Screening crystals of space group P-4m2 for a target mean nearest-neighbour distance

We searched among 11 crystals of space group P-4m2 for one with a mean nearest-neighbour distance of 2.45 Å, within 0.03 Å, calculating the mean nearest-neighbour distance with r2SCAN in VASP 6.6.1 for one candidate at a time.

For all candidates, the mean atomic mass is available in advance and is summarized below.

\begin{tabular}{lr}
\hline
candidate & mean atomic mass (u) \\
\hline
Ag2BrCl & 82.77 \\
Al3InAs2P2 & 50.94 \\
CdSnSe2 & 97.27 \\
Ga2PN & 46.11 \\
Al2PN & 24.74 \\
ZnSiP2 & 38.85 \\
HfTiTe4 & 122.79 \\
B2PN & 16.65 \\
GaAlAs2 & 61.64 \\
Ta2Fe2BiSb & 134.05 \\
ZrSnS4 & 56.36 \\
\hline
\end{tabular}

Earlier results for crystals of space group P-4m2 link a higher mean atomic mass to a larger mean nearest-neighbour distance in most cases, and this tendency served as a guide in choosing among them.

We began with HfTiTe4, for which the calculation yields 2.84 Å.

This is above the target, so we turned to a crystal with a lower mean atomic mass, namely Ag2BrCl (82.77 u), which gives 2.62 Å.

A straight line through the last two results puts the target at a mean atomic mass of about 51.85 u. Of the candidates left, Al3InAs2P2 comes nearest, with 50.94 u. It gives 2.44 Å.

Its value matches the target of 2.45 Å within the tolerance, so this is the crystal that was sought.